This section finds the biaxial strain in the (001) plane at which the minimum direct gap of KLaSn2O6 (P4/mmm) comes to 3.06 eV, within 0.02 eV, using calculations with mBJ in VASP 6.6.1. Structural relaxation was done beforehand with r2SCAN, a different method from that of the calculations themselves. Calculations are available only at 0, +0.8, +1.6 and +2.4 %.

The first run, at +0.8 %, gives 3.20 eV. The result lies above the target. Since one run cannot show the direction, a second one is made at 0 %. It yields 3.33 eV.

The last two runs, joined by a straight line, point to about +1.66 %. The nearest setting on offer is +1.6 %. It gives 3.07 eV. This meets the target of 3.06 eV within the tolerance, which ends the search.